Step by step: screening crystals that contain magnesium for their volume per atom

Using SevenNet-l3i5 in SevenNet, we calculate the volume per atom of one candidate at a time, looking among 11 crystals that contain magnesium for one that gives 14.185 Å³ within 0.700 Å³.

Here is the mean atomic mass of each candidate, known before the search begins.

| candidate | structure | mean atomic mass (u) |
|---|---|---|
| Mg2GeO4 | I-42d | 26 |
| Mg2ScTaO6 | P4/mmm | 37 |
| Mg2ZnO3 | C2/m | 27 |
| MgZn2CdO4 | P3m1 | 41 |
| Mg2Ti3SnO10 | Cm | 29 |
| Mg3PbTe2Se2 | Pm | 87 |
| MgScAg2 | Heusler | 71 |
| Mg2Sn2As3 | R3m | 73 |
| Mg2ZnAl2Si3N8 | Pm | 23 |
| MgCu2 | cubic Laves | 50 |
| MgZnHg2Se4 | I-42m | 101 |

A useful pattern from earlier results: among crystals that contain magnesium, a higher mean atomic mass mostly comes with a larger volume per atom. We will use this as a guide.

1. Starting with Mg2ZnO3, we get a volume per atom of 9.839 Å³.
2. Since the value falls short, we look for a higher mean atomic mass. MgZn2CdO4 has 41 u, and its result is 13.444 Å³.
3. A linear estimate from the last two results suggests a mean atomic mass of about 44 u. Among the crystals still left, MgCu2 is nearest, at 50 u. Its result is 14.454 Å³.

This lies within the tolerance, so the search ends with this crystal.